**Strain along [001] under uniaxial stress and the density of In3Cu4Sn (Pmm2)**

The goal is the strain along [001] under uniaxial stress at which In3Cu4Sn (Pmm2) has a density of 8.469 g/cm³, to within 0.004 g/cm³. Runs use r2SCAN in VASP. The calculations can be run at -2.4, -1.2, 0, +1.2 and +2.4 % and at no other settings.

The first run, at 0 %, gives 8.434 g/cm³.

So far the result is too low. It is known that stretching a crystal usually lowers its density, so -2.4 % is the next setting to try. It gives 8.470 g/cm³.

With this result inside the tolerance, the search is complete.